The goal is to find, among 13 crystals that contain molybdenum, one with a minimum direct gap of 1.27 eV to within 0.03 eV. We compute the minimum direct gap candidate by candidate, using PBE in FLEUR MaX-R8.1. Just so it's clear where the structures come from, they had been relaxed with PBE+D3(BJ) beforehand, not with the method used for these values.

For every candidate, we already know the mean atomic mass, listed here:

| candidate | mean atomic mass (u) |
|---|---|
| Mo2SeS3 (P3m1) | 61.2 |
| MoS2 (R3m) | 53.4 |
| Mo2Se3S (P3m1) | 76.8 |
| WMoSe4 (P-3m1) | 99.3 |
| Mo4Se7S (P3m1) | 80.7 |
| MoAsBr (R3m) | 83.6 |
| Mo2SeS3 (Cm) | 61.2 |
| MoTeSe (R3m) | 100.8 |
| MoSeS (P6_3mc) | 69.0 |
| Mo4Te3Se5 (P3m1) | 96.8 |
| Mo2Se3S (P2_1/m) | 76.8 |
| MoTeS (P6_3mc) | 85.2 |
| WMoSe4 (Pmmn) | 99.3 |

We can lean on earlier results here. For crystals that contain molybdenum, a higher mean atomic mass mostly comes with a smaller minimum direct gap.

Starting with MoS2, we get a minimum direct gap of 1.78 eV.

The result exceeds the target, and the search turns to a higher mean atomic mass. The choice is MoTeS, at 85.2 u, which yields 1.29 eV.

That matches 1.27 eV, so the search ends here after two runs.